# Screening films with (100) faces for a target electron affinity

For 12 films with (100) faces, the electron affinity is computed candidate by candidate with r2SCAN in GPAW 26.7.0 until one reaches 3.660 eV within 0.100 eV.

From earlier calculations, the candidates have the following band gaps:

```
candidate,crystal structure,film,band gap (eV)
CdCu2GeSe4(100),I-42m,14.3 Å,0.78
Cd2SeS(100),P4/nmm,4.0 Å,1.18
GaTlSe2(100),I4/mcm,8.0 Å,1.17
RbO(100),Immm,4.2 Å,1.43
B3P2N(100),Imm2,7.5 Å,1.22
Cd3TeSeS(100),Imm2,8.7 Å,1.55
InCl(100),Cmcm,4.3 Å,2.86
Ga3Sb2As(100),I-4m2,8.5 Å,0.73
RbAuI3(100),C2/m,11.7 Å,0.89
Si3Ge(100),Pmn2_1,"5.9 Å, H-capped",2.45
Al2O3(100),C2/m,5.8 Å,5.21
Al5AsP4(100),Imm2,7.8 Å,1.75
```

Among films with (100) faces, previous calculations indicate that those with a larger band gap mostly have a smaller electron affinity, which is used to select the next candidate. Starting with B3P2N(100), the electron affinity is 4.600 eV. Since the result is too high, the next candidate has a larger band gap. Si3Ge(100), with 2.45 eV, gives 2.860 eV. A linear estimate in band gap gives about 1.88 eV. The best match left is Al5AsP4(100) (1.75 eV), with 4.197 eV. The search ends without a match. Based on the results so far and the rule guiding the search, the sought crystal should have a band gap between 1.75 eV and 2.45 eV, but none of the untried candidates falls in this range. The closest result is that of Al5AsP4(100), with 4.197 eV.